The question is which of 12 point defects in crystals that contain niobium has a defect formation energy of 6.695 eV, within 0.500 eV. I calculated the defect formation energy one candidate at a time with PBEsol in VASP 6.6.1. Here is the maximum shift of a host atom for each candidate, taken from earlier calculations:

| candidate | crystal structure | defect | max. shift of a host atom (Å) |
|---|---|---|---|
| NbW4 | I4/mmm | W vacancy (next to 4 Nb and 4 W), cell of 24 atoms | 0.1 |
| Ba2NbSnO6 | P4/mmm | O vacancy (next to 1 Nb and 1 Sn), cell of 29 atoms | 0.5 |
| Ti2TaNbRu4 | R-3m | Ru-on-Ta antisite, cell of 32 atoms | 0.2 |
| NbSiC2 | R3m | C vacancy (next to 3 Nb and 1 Si), cell of 27 atoms | 0.2 |
| BaNb2PbO6 | Fm-3m | Ba interstitial, cell of 31 atoms | 1.6 |
| TaNb2N3 | P-62m | Ta vacancy, cell of 35 atoms | 0.2 |
| LiNbZnO4 | P4_122 | Zn vacancy, cell of 27 atoms | 0.2 |
| Na2TaNbO6 | R-3 | Nb vacancy, cell of 39 atoms | 0.3 |
| TaNbV2O8 | Cmm2 | V vacancy (site 2 of 2), cell of 23 atoms | 0.3 |
| LaNbO4 | I4_1/a | La vacancy, cell of 23 atoms | 0.4 |
| NbC | zinc blende | C vacancy, cell of 31 atoms | 0.1 |
| NbSi2 | P6_222 | Nb-on-Si antisite, cell of 27 atoms | 0.1 |

Earlier results for point defects in crystals that contain niobium suggest that the defect formation energy is mostly higher when the maximum shift of a host atom is larger. That guided my choice.

1. I began with the Nb-on-Si antisite in NbSi2. Its defect formation energy comes out at 1.282 eV.
2. To bring the value up, the O vacancy in Ba2NbSnO6 is chosen for its larger maximum shift of a host atom (0.5 Å). Result: 4.721 eV.
3. The value is too low, so the Ba interstitial in BaNb2PbO6 is tried next for its larger maximum shift of a host atom of 1.6 Å. It gives 6.379 eV.

This is the one, and the search ends here.